We search for the pressure that gives TeSO6 (R-3) a lattice parameter c of 12.1006 Å within 0.0020 Å. The lattice parameter c is calculated with LDA in GPAW. Only the settings 0, 1.5, 3 and 4.5 GPa are available for calculation.

The first run, at 0 GPa, gives 12.1132 Å. The search has so far given a value that is too high. We used the fact that pressure usually shortens the lattice parameters to choose the next setting. That setting is 3 GPa. The result is 12.0854 Å.

The last two runs, joined by a straight line, point to about 1.4 GPa. The closest available setting, 1.5 GPa, gives 12.0992 Å. The deviation from 12.1006 Å is within the tolerance. In total, the search took three runs.